Which of 13 crystals that contain ruthenium has a density of states near the Fermi level of 0.85 states/eV per atom, within 0.03 states/eV per atom? The density of states near the Fermi level is calculated with vdW-DF-cx in SIESTA, one candidate at a time. The geometries used here were relaxed with r2SCAN in an earlier step. Known mean atomic masses of the candidates:

| candidate | mean atomic mass (u) |
|---|---|
| Sc2FeRuO6 (R3) | 34.28 |
| FeRuBi2O6 (R3) | 67.09 |
| CoNiRuSi6 (P3m1) | 43.02 |
| RuW (Imma) | 142.45 |
| VRu (Imma) | 76.01 |
| NiRuGe2 (Pmc2_1) | 76.26 |
| TaNb4Ru5 (P2/m) | 105.79 |
| Al5Ru (Pmmm) | 39.33 |
| TiRuCN (P6_3mc) | 43.74 |
| RuMo (C2) | 98.51 |
| RuWN (P4/nmm) | 99.64 |
| TiNbAl3IrRu4 (Amm2) | 81.82 |
| Ni3RuSiGe3 (Pm) | 65.39 |

Within crystals that contain ruthenium, earlier results indicate that the density of states near the Fermi level is mostly higher where the mean atomic mass is higher. This guides which candidate comes next.

The first candidate is TiNbAl3IrRu4, with a density of states near the Fermi level of 0.39 states/eV per atom. The value falls short of the target, which points to a higher mean atomic mass. TaNb4Ru5, with 105.79 u, gives 0.69 states/eV per atom. Below the target. Next is RuW, whose mean atomic mass is higher at 142.45 u, giving 1.08 states/eV per atom. The search closes here. From the results and the rule used to pick candidates, the wanted mean atomic mass lies between 105.79 u and 142.45 u, and none of the untried crystals has a value in that range. Closest so far: TaNb4Ru5, with 0.69 states/eV per atom.